### Selection of a crystal by minimum direct gap from crystals that contain oxygen

Which of 14 crystals that contain oxygen had a minimum direct gap of 5.467 eV, to within 0.100 eV, was determined by calculating one candidate at a time with RPBE in GPAW. The crystal structures had been relaxed beforehand with PBE.

The mean atomic mass was already known for every candidate, as listed below.

| candidate | mean atomic mass (u) |
|---|---|
| ZrSi2O6 (C222) | 27 |
| HfSiGe2N4O2 (P1) | 44 |
| CaHfSO2 (P4/mmm) | 57 |
| LiTaO3 (Pnma) | 47 |
| In2O3 (R-3c) | 56 |
| ZrHfPb2O6 (Cm) | 78 |
| Sr2TiSnO6 (P4/mmm) | 44 |
| LaYAl2O6 (P-3m1) | 38 |
| K2TaNbO6 (Fm-3m) | 45 |
| ZnCdPb4O6 (Cm) | 92 |
| SiO2 (P6_3/mmc) | 20 |
| Sr2ScTaO6 (P4/mmm) | 50 |
| Mg2ZrSiO6 (R3) | 26 |
| LaTiTaO6 (P312) | 52 |

For crystals that contain oxygen, earlier results showed that the minimum direct gap was mostly smaller where the mean atomic mass was higher. The search made use of this.

The first candidate, ZnCdPb4O6, gave a minimum direct gap of 1.822 eV.

This was too low, so a crystal with a lower mean atomic mass came next: LaYAl2O6, with 38 u. It gave 3.784 eV.

Since the value was below the target, the search moved to a lower mean atomic mass with SiO2, at 20 u, which gave 5.435 eV.

This crystal was the one sought, and no further candidates were examined.